Using LDA in VASP, the formation energy was calculated for one candidate at a time, to find which of 16 crystals that contain strontium reaches -1.503 eV/atom, within 0.100 eV/atom. For reference, here is the mean nearest-neighbour distance of every candidate, taken from previous calculations.

| candidate | structure | mean nearest-neighbour distance (Å) |
|---|---|---|
| Sr4BiSb | I4mm | 3.328 |
| Sr4SiIBr3 | P-43m | 3.044 |
| BaSrNb2O6 | P4/mmm | 2.174 |
| Sr2ZrSnO6 | P4/mmm | 2.193 |
| BaSrZrSnO6 | Pmmm | 2.210 |
| SrCaPt3O8 | R3m | 2.059 |
| SrNbTeO2 | P4/mmm | 2.373 |
| Sr2HfTiO6 | P4/mmm | 2.120 |
| Sr2CaZr3O9 | Cmmm | 2.176 |
| SrLa | CsCl type | 3.721 |
| Sr2HfTiO6 | P4/m | 2.088 |
| Sr3ZrHf2O9 | P4/mmm | 2.203 |
| SrCaSn2O6 | P4/mmm | 2.168 |
| SrMgO2 | R-3m | 2.269 |
| BaSrZr2O6 | Fm-3m | 2.238 |
| BaSrCuBrO2 | R3m | 2.242 |

Earlier data on crystals that contain strontium point the way here. Those with a larger mean nearest-neighbour distance mostly show a higher formation energy.

1. Starting with SrCaPt3O8, the calculated formation energy is -1.717 eV/atom.
2. Below the target, so the search turns to a larger mean nearest-neighbour distance. For SrCaSn2O6, with a mean nearest-neighbour distance of 2.168 Å, the result is -2.532 eV/atom.
3. Contrary to the rule of thumb, SrCaSn2O6 took the value further from the target. The mean nearest-neighbour distance is evidently not the only factor, so the search carries on. Since the value is too low, the next candidate should have a larger mean nearest-neighbour distance. That is SrNbTeO2, at 2.373 Å, and it yields -1.967 eV/atom.
4. The result lies below the target. We therefore moved to a larger mean nearest-neighbour distance and tried Sr4BiSb (3.328 Å), which gives -0.876 eV/atom.
5. The result lies above the target. We therefore moved to a smaller mean nearest-neighbour distance and tried Sr4SiIBr3 (3.044 Å), which gives -1.443 eV/atom.

This crystal is the one we were looking for, so the search stops here.